Aim: to find which of 11 crystals that contain indium has a formation energy of -0.68 eV/atom, within 0.10 eV/atom. The formation energy is calculated with SevenNet-0 in SevenNet, one candidate at a time.

The candidates and their mean nearest-neighbour distance, as obtained in earlier calculations, are set out below.

```
candidate   structure  mean nearest-neighbour distance (Å)
In3TlSb4         P3m1                                2.870
Na3InF6         Fm-3m                                2.286
In4As3P            Cm                                2.624
Al4In4P7N          Cm                                2.325
In8Cu2AgAu       P422                                2.879
InCuAuPd         P3m1                                2.675
InCu4Au         F-43m                                2.622
GaIn3P4         P-43m                                2.478
YScInN3          Imm2                                2.317
InCuSe2      P6_3/mmc                                2.404
LaInO3           Pnma                                2.233
```

For crystals that contain indium, previous results show that the formation energy is mostly higher where the mean nearest-neighbour distance is larger. The next candidate is chosen with this in mind. InCu4Au is calculated first, giving a formation energy of 0.00 eV/atom. This is too high, so a crystal with a smaller mean nearest-neighbour distance is taken next: InCuSe2, with 2.404 Å. It gives -0.26 eV/atom. Above target. Next: Na3InF6, smaller mean nearest-neighbour distance (2.286 Å). Result: -2.56 eV/atom. Estimate (straight line through the last two results): mean nearest-neighbour distance about 2.382 Å. Nearest remaining: Al4In4P7N (2.325 Å). Result: -0.36 eV/atom. On a linear estimate the target corresponds to a mean nearest-neighbour distance of about 2.319 Å. Among those left, YScInN3 lies closest with 2.317 Å. Its result is -1.15 eV/atom. No crystal was found to meet the target of -0.68 eV/atom. According to the rule governing the search and the values obtained so far, the required mean nearest-neighbour distance lies between 2.317 Å and 2.325 Å, and none of the untried candidates lies within that span. Closest recorded value: -0.36 eV/atom, for Al4In4P7N.